**A target maximum zone-centre phonon frequency without LO shift among crystals that contain hafnium**

We search among 15 crystals that contain hafnium for one with a maximum zone-centre phonon frequency without LO shift of 704.09 cm⁻¹ within 20.00 cm⁻¹, computing one candidate at a time with SevenNet-0+D3(BJ) in SevenNet 0.13.0.

The candidates and their known mean atomic mass are:

| candidate | structure | mean atomic mass (u) |
|---|---|---|
| CaHf2SnO6 | Amm2 | 61.2 |
| HfSnPb2O6 | C2/m | 80.8 |
| ZrHf4S10 | C2/m | 75.1 |
| Sr2ZrHfO6 | Pmm2 | 54.1 |
| SrMgHfPbO6 | Pmm2 | 59.4 |
| Ca2HfSnO6 | P4/mmm | 47.3 |
| HfSiN2O | Cc | 50.1 |
| Sr2HfSnO6 | C2/m | 56.8 |
| Hf3Se2S4 | Cm | 91.3 |
| HfTi2SiO8 | C2/m | 35.9 |
| HfNbO4 | C2/m | 55.9 |
| Mg2HfSiO6 | R3 | 35.1 |
| Ba3Zr2HfO9 | P4/mmm | 61.1 |
| HfTiPb2O6 | Amm2 | 73.7 |
| ZrHf2Se6 | P-3m1 | 102.4 |

Among crystals that contain hafnium, a higher mean atomic mass has mostly gone together with a lower maximum zone-centre phonon frequency without LO shift in earlier results, and the search makes use of this.

1. The first candidate is Ca2HfSnO6, and its maximum zone-centre phonon frequency without LO shift comes out as 821.73 cm⁻¹.
2. Since the result is too high, we go to a higher mean atomic mass: Sr2HfSnO6, at 56.8 u, gives 761.02 cm⁻¹.
3. The last two results define a line that meets the target at a mean atomic mass of roughly 65.7 u. We choose CaHf2SnO6, with 61.2 u, and get 761.62 cm⁻¹.
4. Against the rule of thumb, CaHf2SnO6 takes us further from the target, so the mean atomic mass alone does not decide. The search goes on. To lower the result, we pick ZrHf4S10, whose mean atomic mass is higher at 75.1 u. The calculation gives 339.24 cm⁻¹.
5. Since the result is too low, we go to a lower mean atomic mass: HfTiPb2O6, at 73.7 u, gives 705.87 cm⁻¹.

The value meets the target of 704.09 cm⁻¹ within the tolerance, so this crystal is the one we want.